The share of V replaced by W at which V (bcc) attains a specified volume per atom

This brief records a search for the share of V replaced by W that brings the volume per atom of V (bcc) to 15.52 Å³, to within 0.10 Å³, using PBE as implemented in SIESTA. The runs were restricted to 0, 25, 50, 75 and 100 %, and no other settings can be evaluated.

The search begins at 100 %, which gives 16.23 Å³.

An extreme setting was used for the first run, and the resulting value exceeded the target. The remaining settings all lie on one side of it. Of these, 75 % came next and gave 15.55 Å³.

The target is thereby reached within the tolerance, which ends the search after a total of two runs.